Target: substitution energy equal to 2.178 eV within 0.070 eV, among 11 copper-doped crystals. Method r2SCAN, code unnamed, one candidate per run. Each candidate already has a calculated distance to the site's neighbours from earlier work. These are the values:

```
candidate  crystal structure                                                                defect  mean distance to neighbours (Å)
MgZn4O5               I4/mmm                                            Cu-doped, cell of 50 atoms                             2.13
Ta2Si                 I4/mcm                                            Cu-doped, cell of 24 atoms                             2.60
Mg3ZnO4                 P2/m                                            Cu-doped, cell of 32 atoms                             2.13
BaNiO2                  Cmcm                                            Cu-doped, cell of 32 atoms                             1.96
Li3NbS4                P-43m                                            Cu-doped, cell of 32 atoms                             2.35
MgGeAs2                I-42d                                            Cu-doped, cell of 40 atoms                             2.36
LaAlO3                  R-3c                                            Cu-doped, cell of 70 atoms                             1.96
AlPt3                 P4/mbm                                            Cu-doped, cell of 32 atoms                             2.79
TiAu                  P4/nmm                                            Cu-doped, cell of 32 atoms                             2.95
Ni2B                  I4/mcm                                            Cu-doped, cell of 24 atoms                             2.46
LiMg7                  P-6m2  Cu-doped, +0.5% biaxial strain in the (0001) plane, cell of 24 atoms                             3.06
```

The choice is guided by earlier results for copper-doped crystals, where a larger distance to the site's neighbours mostly came with a lower substitution energy. The first run, for Cu-doped AlPt3, gives 0.192 eV. Since the value is too low, a smaller distance to the site's neighbours is needed. Cu-doped MgGeAs2, with 2.36 Å, gives 2.210 eV. This crystal meets the target within the tolerance. Total: two runs.